Goal: find the thickness of a film with (10-10) faces at which CdPbS2 (R-3m) has an electron affinity of 3.662 eV, within 0.030 eV. We use PBE+D3(BJ) calculations in VASP. Structure relaxation was done with PBEsol prior to the calculations listed here. The data set covers 3.5, 4.6, 5.8 and 6.9 Å and no other settings.

The search begins at 5.8 Å, with a result of 3.888 eV. This is too high. One run does not show which way to go, so a second run is made at 6.9 Å. It gives 4.243 eV. The last step led away from the target. We turn back and run at 3.5 Å. This gives 3.660 eV. That is within the tolerance. In total the search took three runs.